**Which of the crystals that contain cadmium has the wanted maximum zone-centre phonon frequency without LO shift**

The maximum zone-centre phonon frequency without LO shift of 9 crystals that contain cadmium is not yet known. One with 506 cm⁻¹, within 20 cm⁻¹, is wanted. They are calculated one at a time with r2SCAN in the unnamed plane-wave code.

Earlier calculations give the bulk modulus for each candidate. They are listed below.

```
candidate  structure  bulk modulus (GPa)
SrCd4         I4/mmm                42.9
Zn2CdO3       P6_3mc               128.8
CdSiAs2        I-42d                68.3
Mg2ZnCdO4       P3m1               122.7
Cd3Br4F2      I4/mmm                31.3
Cd2HgS3         P3m1                59.9
CdHgTeSe        P3m1                44.2
CdCO3           R-3c               106.6
Zn2CdHgS4       P3m1                66.1
```

In crystals that contain cadmium, bulk modulus and maximum zone-centre phonon frequency without LO shift mostly rise together, according to earlier results. So a higher bulk modulus points to a higher maximum zone-centre phonon frequency without LO shift. This guides the choice.

1. CdCO3 goes first and gives 1404 cm⁻¹.
2. This is above the target. A candidate with a lower bulk modulus is needed, and Cd3Br4F2 (31.3 GPa) is chosen. It gives 495 cm⁻¹.

This crystal is the one sought. No further candidates need checking.